# Finding the biaxial strain in the (100) plane that gives SnO2 (rutile) the wanted density

For SnO2 (rutile), we search for the biaxial strain in the (100) plane that gives a density of 6.691 g/cm³, with a tolerance of 0.006 g/cm³. The calculations use MACE-MPA-0 in MACE. The available settings are -2.25, -1.5, -0.75 and 0 %. Nothing in between can be computed.

We start at 0 % and get 6.656 g/cm³.

We know that stretching a crystal usually lowers its density. With the current value too low, that points towards -1.5 %, and the run there gives 6.735 g/cm³.

Fitting a straight line to the last two points gives about -0.66 %. The closest setting we can use is -0.75 %, with a result of 6.695 g/cm³.

This value is close enough to the target, and we stop after three runs.